# Which of the films that contain zinc has the wanted surface energy

Here are 10 films that contain zinc. We want one whose surface energy comes to 1.5 J/m², within 0.1 J/m². Candidates are calculated one after another with r2SCAN in VASP 6.6.1.

Each candidate's mean nearest-neighbour distance is already known from past calculations. The table gathers them in one place.

| candidate | crystal structure | film | mean nearest-neighbour distance (Å) |
|---|---|---|---|
| Zn3SeS2(11-20) | P3m1 | 7.7 Å | 2.2972 |
| ZnHgSe2(11-20) | P3m1 | 4.1 Å | 2.4294 |
| MgZn2CdO4(010) | Amm2 | 11.8 Å | 1.9463 |
| MgZnO2(001) | I4_1/amd | 4.3 Å | 2.1019 |
| Zn5HgTe6(010) | Cm | 13.0 Å | 2.6301 |
| ZnSe(110) | zinc blende | 10.0 Å | 2.4117 |
| ZnSiAsP(010) | Cc | 3.9 Å | 2.2482 |
| MgZn2Te3(11-20) | P3m1 | 6.5 Å | 2.6264 |
| Zn2C(001) | P4_2/mnm | 8.2 Å | 1.9638 |
| CaZn2P2(10-11) | P-3m1 | 6.1 Å | 2.4256 |

Past calculations on films that contain zinc point to a trend. A larger mean nearest-neighbour distance mostly comes with a lower surface energy. This guides the choice of candidates.

1. We start with MgZnO2(001). The calculation gives 0.9 J/m².
2. That is too low, so the next candidate should have a smaller mean nearest-neighbour distance. The choice is MgZn2CdO4(010), whose mean nearest-neighbour distance is 1.9463 Å. It gives 2.6 J/m².
3. This is above the target. A candidate with a larger mean nearest-neighbour distance should help, and Zn2C(001) has one, at 1.9638 Å. Its result is 1.5 J/m².

This crystal matches 1.5 J/m² closely enough. The search is over.